Finding the pressure that gives InBr (Cmcm) a set minimum direct gap

The minimum direct gap of InBr (Cmcm) depends on the pressure. We look for the setting that gives 1.021 eV, within 0.030 eV. Each run uses PBEsol in Quantum ESPRESSO 7.5. r2SCAN provides the relaxed structures. The calculations here start from them. We restrict the search to the settings we can compute, which are 0, 1.5, 3 and 4.5 GPa.

The search starts at 0 GPa, with a result of 1.250 eV. The first run used a setting at one end of the range and gave a value that is too high. Only settings on one side remain. The next run therefore uses 1.5 GPa, which gives 1.006 eV. We are within the tolerance now, and the search stops after two runs. An interpolation gives about 1.41 GPa for exactly 1.021 eV.